Out of 15 crystals that contain nitrogen, I want one whose effective hole mass comes to 0.51 mₑ within 0.06 mₑ. The calculations use PBE in VASP 6.6.1, and I do them for one candidate at a time. Earlier calculations give the band gap for each candidate, as follows.

```
candidate            band gap (eV)
Mg4HfSi2SnN8 (P1)            2.321
Y3Al3In2N8 (Pm)              0.943
Sc2GaInN4 (I-4m2)            1.551
Y2GaInN4 (I-4m2)             1.386
B4P3N (P-43m)                0.601
Y2ScBN4 (Cm)                 1.599
Lu2Al3N5 (Immm)              1.425
Y2Sc3Al2InN8 (Pmm2)          0.728
Y5GaN6 (Cm)                  1.008
Al5AsP3N (Cm)                0.313
ScIn2N3 (P-3m1)              1.004
YScAl2In2N6 (C2)             1.530
Al3Ga3In2N8 (Pm)             0.999
AlGa4N5 (Cm)                 1.962
Sc2ZrS2N2 (P-6m2)            0.610
```

Among crystals that contain nitrogen, a larger band gap has mostly gone with a larger effective hole mass in earlier results, so I chose the next candidate on that basis.

The first candidate is Sc2GaInN4, with an effective hole mass of 0.82 mₑ.

The value lies above the target, which points to a smaller band gap. The next candidate is Lu2Al3N5, with 1.425 eV, and it yields 0.38 mₑ.

A straight line through the last two results puts the target at a band gap of about 1.462 eV. Of the remaining candidates, YScAl2In2N6 comes nearest (1.530 eV), and it gives 0.48 mₑ.

That matches the target of 0.51 mₑ, and the search ends after three runs.